**The biaxial strain in the (100) plane required for a prescribed Fermi velocity in NbMo (Cmmm)**

At which biaxial strain in the (100) plane does NbMo (Cmmm) attain a Fermi velocity of 7.83 ×10⁵ m/s within 0.05 ×10⁵ m/s? I address this question with r2SCAN in VASP. I could only run calculations at -1.5, 0, +1.5 and +3 %, so the answer is restricted to these settings.

My first run, at 0 %, gives 7.67 ×10⁵ m/s.

The value lies below the target. With only one point I cannot tell the direction, so I try −1.5 % next and obtain 7.84 ×10⁵ m/s. This matches the target of 7.83 ×10⁵ m/s within the tolerance, so I stopped the search after two runs.